Which of 10 crystals of space group Cm has a minimum direct gap of 1.51 eV, within 0.10 eV? We calculate the minimum direct gap for one candidate at a time, with PBE in Quantum ESPRESSO 7.5. Earlier calculations give the mean nearest-neighbour distance of each candidate:

| candidate | mean nearest-neighbour distance (Å) |
|---|---|
| Ca4B3SbO10 | 1.666 |
| Sc2AlGaO6 | 1.912 |
| LiAgN2O4 | 1.483 |
| YAl2Ga2N5 | 2.038 |
| ZnGeSn2O4 | 2.055 |
| Al3Ga2As3P2 | 2.418 |
| Mg2Cd2TeSe3 | 2.648 |
| Cd4Se3S | 2.631 |
| Ba4Zn2Bi2AsP | 2.937 |
| MgZn5O6 | 1.994 |

Among crystals of space group Cm, a larger mean nearest-neighbour distance mostly goes with a smaller minimum direct gap, according to earlier results. This helps us choose. The first candidate is ZnGeSn2O4, with a minimum direct gap of 1.83 eV. To come down, we choose Al3Ga2As3P2, whose mean nearest-neighbour distance is larger, at 2.418 Å. Its result is 1.52 eV. Al3Ga2As3P2 gives 1.52 eV, close enough to 1.51 eV, so the search ends here after two runs.